Calculations with PBEsol in the unnamed code locate the share of Hf replaced by Zr at which the transverse speed of sound of HfSi2 (Cmcm) comes to 3.957 km/s, accepting a deviation of 0.050 km/s. We compute this quantity only at 0, 25, 50, 75 and 100 %.

The search begins at 0 %, which yields 3.511 km/s. The search starts at one end of the range, where the value turns out too low. The remaining settings all lie on one side, and the run with 50 % returns 3.940 km/s. This run satisfies the tolerance and completes the search.